Locating a required Young's modulus among crystals that contain aluminium

Calculations with PET-OMat-S in UPET are used to find which of 9 crystals that contain aluminium has a Young's modulus of 80 GPa to within 6 GPa, treating one candidate at a time.

The following table gives, for each candidate, the volume per atom taken from earlier calculations.

```
candidate       structure  volume per atom (Å³)
AlCo2Pt              Pmmm                 12.77
AlFeCo2              Cmmm                 11.60
Al7Sb4P3             Imm2                 25.84
AlCuPt2            I4/mmm                 14.09
V2AlFe3            P4/mmm                 11.77
Al3Ga4InSb4As4         Pm                 27.54
YScAl4N6               Cm                 12.20
ZnAl3C3               R3m                 11.87
Al3GaP2N2              Pm                 15.19
```

In earlier results for crystals that contain aluminium, the volumes per atom and Young's moduli mostly move in opposite directions: a larger volume per atom goes with a lower Young's modulus. The search draws on this.

The search starts with AlFeCo2, for which the calculation gives 252 GPa.

Because the result lies above the target, the choice falls on a crystal with a larger volume per atom, namely Al3Ga4InSb4As4 (27.54 Å³). The calculated value is 76 GPa.

After two runs, Al3Ga4InSb4As4 is found to meet the target, with 76 GPa.